Target density for TiMoN2 (P-6m2): a scan over biaxial strain in the (10-10) plane

The aim is to find the biaxial strain in the (10-10) plane at which the density of TiMoN2 (P-6m2) reaches 7.39 g/cm³, within 0.02 g/cm³. Calculations with PBEsol in VASP answer this. Runs were possible only at the settings -3, -2, -1 and 0 %.

The first run, at -3 %, gives 7.71 g/cm³. The result so far is too high. It is known that stretching a crystal usually lowers its density. The next run therefore uses -1 %. It gives 7.49 g/cm³. Fitting a straight line to the last two runs points to about -0.1 %. We take 0 % as the nearest option. The result is 7.39 g/cm³. With 7.39 g/cm³ at 0 %, the target is met. Three runs were needed in all.

The following table repeats each run from the text above in sequence.

| strain (%) | density (g/cm³) |
|---|---|
| -3 | 7.71 |
| -1 | 7.49 |
| 0 | 7.39 |